The question is at which pressure the mean nearest-neighbour distance of Cu (fcc) reaches 2.546 Å, within 0.001 Å. Calculations with MEAM in LAMMPS answer it. Each run must use one of the settings 0, 1.5, 3 and 4.5 GPa.

Run one is at 0 GPa. It gives 2.555 Å. The result up to now is too high. The relevant fact is that pressure usually brings the atoms closer together. This points toward 3 GPa. At 3 GPa the value is 2.538 Å. By a linear estimate, the target lies near 1.6 GPa. The next run uses 1.5 GPa, which is nearest. It gives 2.546 Å. The tolerance is met. The search is complete after three runs.